We want to find, among 11 crystals of two elements, one with a maximum zone-centre phonon frequency without LO shift of 445.81 cm⁻¹, give or take 10.00 cm⁻¹. I calculate the maximum zone-centre phonon frequency without LO shift with PBE in SIESTA for one candidate after the other. We already have the volume per atom of each candidate from earlier calculations. I have listed them here:

| candidate | volume per atom (Å³) |
|---|---|
| CoSn2 (I4/mcm) | 18.587 |
| LaGa2 (P6/mmm) | 24.304 |
| Li3Pd (Cu3Au type) | 14.809 |
| TiAg3 (Cu3Au type) | 18.201 |
| BP (wurtzite) | 12.017 |
| BaF2 (fluorite) | 20.250 |
| RuSb2 (Pnnm) | 22.361 |
| InRh (CsCl type) | 17.247 |
| NbMo (Cmmm) | 16.904 |
| MgCd (Fd-3m) | 21.271 |
| In2Cd (antifluorite) | 28.474 |

In earlier results for crystals of two elements, the ones with a larger volume per atom were mostly the ones whose maximum zone-centre phonon frequency without LO shift was lower, and that guided the order of the search.

Starting with BP, the result was 811.16 cm⁻¹. Too high, so the search moved to a larger volume per atom. The next candidate, BaF2 with 20.250 Å³, gave 247.68 cm⁻¹. The linear estimate from the last two results is a volume per atom of about 17.355 Å³. The remaining candidate nearest to that is InRh, at 17.247 Å³, and it gave 159.60 cm⁻¹. With InRh, the result went the wrong way, which shows that the volume per atom doesn't decide everything. I continued the search. Since the result is below the target, I moved to a smaller volume per atom and took Li3Pd (14.809 Å³), which gave 439.46 cm⁻¹. That matches the target of 445.81 cm⁻¹ within the tolerance, so this is the crystal I was looking for. It took four runs to find it.